### Finding a crystal with a chosen band gap among crystals that contain indium

The search looks among 9 crystals that contain indium for one with a band gap of 0.179 eV, to within 0.040 eV. Candidates are calculated one after the other with HSE06 in VASP 6.6.1. The geometries come from an earlier relaxation with r2SCAN. Already available for all candidates is the mean atomic mass, listed here:

| candidate | mean atomic mass (u) |
|---|---|
| Y2Sc2AlInSb6 (P2/m) | 95.0 |
| Y2GaInS6 (P-6m2) | 55.5 |
| InCuO2 (R-3m) | 52.6 |
| In5Sb3P2 (Imm2) | 100.1 |
| Ga4InSb5 (R3m) | 100.3 |
| In3SbAs2 (I-4m2) | 102.7 |
| Ga2In3As5 (C2) | 85.9 |
| GaInTe2 (I4/mcm) | 109.9 |
| AlGaIn3Sb5 (Pm) | 105.0 |

In earlier results for crystals that contain indium, mean atomic mass and band gap have mostly moved in opposite directions, a higher mean atomic mass going with a smaller band gap. This helps decide which candidate to try. For the first candidate, Ga4InSb5, the result is 0.486 eV. Too high, so GaInTe2 is tried next, with a higher mean atomic mass of 109.9 u. Its result is 0.206 eV. This crystal is the one that was looked for, so the search ends after two runs.